### Films that contain oxygen: search by ionisation energy

Target: ionisation energy = 8.246 eV ± 0.100 eV. Candidates: 12 films that contain oxygen. Method: LDA in the unnamed code, one candidate per run.

The table lists the mean nearest-neighbour distance of each candidate as obtained in earlier calculations.

```
candidate	crystal structure	film	mean nearest-neighbour distance (Å)
ZrTi3O8(010)	Cmmm	9.8 Å	1.8928
MgCd3O4(10-10)	–	12 Å, Mg at the surface	2.0396
CaMoO4(001)	I4_1/a	11.1 Å	1.8598
MgSiO3(11-20)	R-3	4.7 Å	1.7473
Ag2O(111)	Pn-3m	8.0 Å	2.0151
InGaZnO4(11-20)	R3m	6.6 Å	1.9123
ScInCdO4(11-20)	R3m	3.4 Å	2.0197
La2YScO6(010)	Cm	7.5 Å	2.1006
GeO2(0001)	P3_121	5.6 Å	1.6885
Mg2ZnCdO4(11-20)	P3m1	6.6 Å	1.9181
Bi2SeO2(100)	I4/mmm	7.7 Å	2.2940
TiO2(100)	C2/m	5.8 Å	1.8205
```

Earlier results for films that contain oxygen show that those with a larger mean nearest-neighbour distance mostly have a lower ionisation energy. This guides the choice of the next candidate.

Run 1: ZrTi3O8(010), 7.332 eV. Since the value lies below the target, MgSiO3(11-20) is chosen for its smaller mean nearest-neighbour distance of 1.7473 Å. It yields 6.946 eV. The result for MgSiO3(11-20) runs counter to the expected trend and moves away from the target, which shows that more than the mean nearest-neighbour distance is involved. Further candidates are calculated. Since the value lies below the target, GeO2(0001) is chosen for its smaller mean nearest-neighbour distance of 1.6885 Å. It yields 8.280 eV. With this result the crystal matches the target of 8.246 eV within the tolerance, and the search stops.